**Finding the strain along [010] under uniaxial stress that gives ZrPtS4 (P2/m) the wanted volume per atom**

The question here is at which strain along [010] under uniaxial stress the volume per atom of ZrPtS4 (P2/m) reaches 19.32 Å³, within 0.02 Å³. We answer it with PBE+D3(BJ) calculations in VASP 6.6.1. Runs can only be done at the following settings: -4.5, -3, -1.5 and 0 %.

The first result, at 0 %, is 19.68 Å³.

We know that stretching a crystal usually gives it more volume. With the current value too high, that points toward -1.5 %, which comes out at 19.57 Å³.

From a straight line through the last two points, the target should be at roughly -4.9 %. At -4.5 %, the nearest setting, we get 19.31 Å³.

The target of 19.32 Å³ is met within the tolerance, and the search ends here.

Every run from the steps above, in order:

```
strain (%)	volume per atom (Å³)
0	19.68
-1.5	19.57
-4.5	19.31
```